### Adjustment of shear strain between [11-20] and [1-100] to set the mean nearest-neighbour distance of Ti (hcp)

Calculations with HSE06 in the unnamed code were used to find the shear strain between [11-20] and [1-100] giving Ti (hcp) a mean nearest-neighbour distance of 2.853 Å, within 0.001 Å. The set of settings was fixed in advance at 0, +1.5, +3 and +4.5 %, so runs could be made at these values only.

The run at 0 % came first and gave 2.869 Å. With the first run already at the end of the available settings and its result too high, only one side was left to search. The run at +1.5 % followed and gave 2.861 Å. The last two runs, joined by a straight line, met the target near +3.0 %. The next run used +3 %, as near as was available, and gave 2.857 Å. A straight line through the last two runs reached the target at about +4.5 %. The nearest setting available, +4.5 %, gave 2.853 Å. That met the target of 2.853 Å within the tolerance, so the search stopped.

The following table lists the runs in the order they were made.

| strain (%) | mean nearest-neighbour distance (Å) |
|---|---|
| 0 | 2.869 |
| 1.5 | 2.861 |
| 3 | 2.857 |
| 4.5 | 2.853 |